**Finding the pressure at which W2MoS9 (Cmmm) has the desired volume per atom**

At what pressure does the volume per atom of W2MoS9 (Cmmm) reach 26.53 Å³, within 0.07 Å³? This is determined by calculations with GFN1-xTB in tblite. The runs are restricted to the settings 0, 1.5, 3 and 4.5 GPa. Intermediate values cannot be computed.

The initial run at 0 GPa gives a value of 27.51 Å³. As pressure lowers the volume per atom, and the present result is too high, the setting 3 GPa lies on the appropriate side. Its run gives 26.52 Å³. This is within the tolerance, and the search ends here. For exactly 26.53 Å³, interpolation between the runs gives a setting of about 2.97 GPa.